Among 8 films with (110) faces, one with an electron affinity of 3.68 eV to within 0.05 eV is sought. Each candidate in turn is calculated with r2SCAN in VASP.

The table below lists the band gap of each candidate, taken from calculations made earlier.

```
candidate	crystal structure	film	band gap (eV)
ZrTiO4(110)	C2/m	7.4 Å	3.72
BeSnAs2(110)	I-42d	15.8 Å	0.59
InSb(110)	zinc blende	11.7 Å	0.84
Ge(110)	Ia-3	4.9 Å, H-capped	1.71
AlSb(110)	–	9 Å, Sb at the surface	1.03
H4BrN(110)	P-43m	11.2 Å	4.40
AlCuS2(110)	I-42d	5.6 Å	1.33
Cs2PtF6(110)	Fm-3m	12.7 Å	2.91
```

Earlier results for films with (110) faces show that those with a larger band gap mostly have a smaller electron affinity. This relation guides the choice among the candidates. First, Cs2PtF6(110) is calculated. Its electron affinity comes out as 4.02 eV. The result is too high. The next candidate therefore has a larger band gap: ZrTiO4(110), at 3.72 eV, which gives 3.67 eV. With this result the search is complete after two runs, and this crystal is the one sought.